**Matching a prescribed ionisation energy within films with (001) faces**

This section identifies which of 9 films with (001) faces has an ionisation energy of 5.892 eV, within 0.080 eV. The ionisation energy is calculated for one candidate at a time with LDA in PySCF. All structures had been relaxed with PBEsol prior to the calculations reported here.

Values of band gap for the candidates, obtained in earlier calculations, are collected in the table below.

```
candidate     crystal structure                     film  band gap (eV)
LiCl(001)             rock salt                   15.4 Å          5.902
CsCl(001)             rock salt                    6.9 Å          4.533
KCl(001)                      –   12 Å, K at the surface          4.861
PbSe(001)             rock salt                   18.3 Å          0.668
EuPb2S3(001)                  –   9 Å, Pb at the surface          0.305
RuP4(001)                   P-1                   18.6 Å          0.374
KTlCl2(001)                   –  12 Å, Tl at the surface          2.908
PbTe(001)             rock salt                    9.7 Å          0.759
SnSe(001)             rock salt                    8.9 Å          0.174
```

Earlier calculations on films with (001) faces indicate that band gap and ionisation energy mostly rise together: a larger band gap usually accompanies a higher ionisation energy. The candidates are chosen accordingly.

LiCl(001) is taken first and gives 7.465 eV.

Since the result is too high, KTlCl2(001) is chosen next for its smaller band gap (2.908 eV). Its calculation yields 5.575 eV.

Since the result is too low, CsCl(001) is chosen next for its larger band gap (4.533 eV). Its calculation yields 5.890 eV.

With its result inside the tolerance, this crystal is the one sought, and no further candidates are examined.